Target: a change in volume per atom of 2.6 %, within 0.1 %, among 10 point defects in crystals that contain sulfur. Each candidate is calculated separately with PBE+D3(BJ) in VASP. For each candidate, the distance to the site's neighbours from earlier calculations is as follows.

```json
[
  {"candidate": "Zr2TeS3", "crystal structure": "P3m1", "defect": "16.7% P, +3% biaxial strain in the (0001) plane", "mean distance to neighbours (Å)": 2.569},
  {"candidate": "Al2SeS", "crystal structure": "P-6m2", "defect": "P-doped, −2.25% biaxial strain in the (0001) plane, cell of 32 atoms", "mean distance to neighbours (Å)": 2.318},
  {"candidate": "Mo4Se7S", "crystal structure": "P3m1", "defect": "Sb-doped, cell of 36 atoms", "mean distance to neighbours (Å)": 2.754},
  {"candidate": "Hf4Se7S", "crystal structure": "Cm", "defect": "Te-doped, cell of 24 atoms", "mean distance to neighbours (Å)": 2.876},
  {"candidate": "Zr2Pt3Se7S3", "crystal structure": "P3m1", "defect": "14.3% As", "mean distance to neighbours (Å)": 2.483},
  {"candidate": "MoS2", "crystal structure": "P6_3/mmc", "defect": "P-doped, cell of 24 atoms", "mean distance to neighbours (Å)": 2.410},
  {"candidate": "Ga4In4Se7S", "crystal structure": "Pm", "defect": "12.5% Pb", "mean distance to neighbours (Å)": 2.809},
  {"candidate": "GaInSeS", "crystal structure": "P3m1", "defect": "Zn-doped, cell of 32 atoms", "mean distance to neighbours (Å)": 2.409},
  {"candidate": "WMoSe2S2", "crystal structure": "P3m1", "defect": "Cl-doped, +1.5% biaxial strain in the (0001) plane, cell of 24 atoms", "mean distance to neighbours (Å)": 2.512},
  {"candidate": "Hf3Ta2Se4S6", "crystal structure": "P3m1", "defect": "As-doped, cell of 45 atoms", "mean distance to neighbours (Å)": 2.673}
]
```

For point defects in crystals that contain sulfur, previous results show the change in volume per atom is mostly larger where the distance to the site's neighbours is larger. We use this to pick the next candidate.

1. I started with Cl-doped WMoSe2S2, which gives a change in volume per atom of -0.1 %.
2. The result is below the target, so the next candidate should have a larger distance to the site's neighbours. Ga4In4Se7S with 12.5% Pb has 2.809 Å and comes out at 2.6 %.

So this crystal is the one, and no further candidates need checking.